The task was to determine the strain along [110] under uniaxial stress that brings the transverse strain of Na2Mn2SbAs (P4mm) to -0.487 % within 0.060 %. I used PBEsol in VASP 6.6.1 for this. The calculations can only be carried out at -2.4, -1.2, +1.2 and +2.4 %, so the answer is limited to these settings.

The calculation at -1.2 %, the first of the series, gave 0.295 %.

With the result too high, I relied on the fact that a crystal that is stretched in one direction usually shrinks across it. That points towards +2.4 %, which gave -0.513 %.

With this result the target is met within the tolerance, after two runs.